We ask at which biaxial strain in the (001) plane the density of Ni2SiGe (Pmc2_1) reaches 7.36 g/cm³, within 0.02 g/cm³, and answer this with calculations using PBEsol in the unnamed plane-wave code. Runs are available at -3, -1.5, 0, +1.5 and +3 % and at no other settings.

We begin at 0 % and obtain 7.27 g/cm³. The current result is too low, and stretching a crystal usually lowers its density. The next run therefore uses −3 % and yields 7.44 g/cm³. Drawing a straight line through the two latest results puts the target near −1.6 %. At −1.5 %, the closest setting on offer, the result is 7.36 g/cm³. This meets the target of 7.36 g/cm³ within the tolerance, so no further runs are needed.